Among 10 crystals that contain indium, the aim is a band gap of 1.82 eV within 0.07 eV. Candidates are calculated one after another with MS2 in VASP. Before these calculations, all structures had been relaxed with r2SCAN.

Below, each candidate appears with its known mean atomic mass.

```
candidate        structure  mean atomic mass (u)
InNi2Au              F-43m                   107
AlGaIn2Sb2As2         Pmm2                    90
InN            zinc blende                    64
GaIn2As3              P3m1                    87
AlGaIn2As4           P-4m2                    78
AlIn3N4                 Cm                    53
La2AlInO6              R-3                    52
InPd2As             Pmn2_1                   101
AlGa2In2P5            C222                    55
In6As4PN                Pm                    86
```

Earlier results for crystals that contain indium show that those with a higher mean atomic mass mostly have a smaller band gap. This guides the choice of candidates. First comes AlGaIn2As4, whose band gap comes out as 0.65 eV. This is too low, so a crystal with a lower mean atomic mass comes next: AlGa2In2P5, whose mean atomic mass is 55 u. It gives 1.77 eV. The target of 1.82 eV is met within the tolerance by this crystal, and no further candidates are needed.